Which of 11 crystals of space group Immm that contain nitrogen has a lattice parameter b of 4.815 Å, within 0.010 Å? The lattice parameter b is calculated for one candidate at a time with SevenNet-0+D3(BJ) in SevenNet.

The table below lists the mean atomic mass already known for each candidate.

| candidate | mean atomic mass (u) |
|---|---|
| Ga2InN3 | 49.38 |
| Sc6GaN7 | 31.25 |
| Sc6AlN7 | 28.20 |
| YSc6N7 | 32.62 |
| Sc2InN3 | 41.13 |
| Al2InN3 | 35.13 |
| Sc6InN7 | 34.47 |
| Sc2GaN3 | 33.61 |
| Sc4InN5 | 36.47 |
| Y2InN3 | 55.78 |
| Lu2InN3 | 84.46 |

For crystals of space group Immm that contain nitrogen, previous results link a higher mean atomic mass to a larger lattice parameter b in most cases, which informs the next choice.

For Sc6AlN7, the first candidate, the lattice parameter b comes out as 4.446 Å. Since the value is below the target, a candidate with a higher mean atomic mass follows: Y2InN3, at 55.78 u. Result: 4.809 Å. This crystal meets the criterion, so no further candidates are checked.